In this exercise we ask at which isotropic strain the band gap of Cs2AgBiBr6 (Fm-3m) reaches 1.46 eV, within 0.01 eV. We answer the question with PBE calculations in the unnamed plane-wave code. Keep in mind that runs are available only at 0, +0.75, +1.5, +2.25 and +3 %, so the answer has to be one of these values.

Our first run is at 0 %, and it comes out at 1.33 eV. Run one took an extreme setting and fell short. Settings on one side are all that is left. Trying +1.5 % gives 1.40 eV. A straight line through the last two runs reaches the target at about +2.79 %. The nearest available setting is +3 %, and it gives 1.47 eV. The value 1.47 eV at +3 % meets the target, so we stop here, having made three runs.

The following table gathers the runs just described, keeping the order in which they were done.

| strain (%) | band gap (eV) |
|---|---|
| 0 | 1.33 |
| 1.5 | 1.40 |
| 3 | 1.47 |